### Finding the pressure that gives Cd2AsCl (P3m1) the wanted change in volume per atom

At which pressure does the change in volume per atom of Cd2AsCl (P3m1) reach −10.244 %, within 2.000 %? I answer this question with PBE+D3(BJ) calculations in CP2K. The settings at which I am able to carry out runs are 1.5, 3, 4.5 and 6 GPa.

I begin at 3 GPa, which gives −13.472 %. This falls short of the target. To learn which way the value moves, I need a second run, and at 4.5 GPa I get −15.510 %. From the last two runs, a straight line suggests about 0.6 GPa. I take 1.5 GPa, the nearest available setting, which gives −5.221 %. No setting meets the tolerance. The target of −10.244 % lies between the results for 1.5 GPa and 3 GPa, which are neighbours, but neither is close enough. The closest is 3 GPa, with −13.472 %. A straight line between the two results reaches the target at about 2.4 GPa.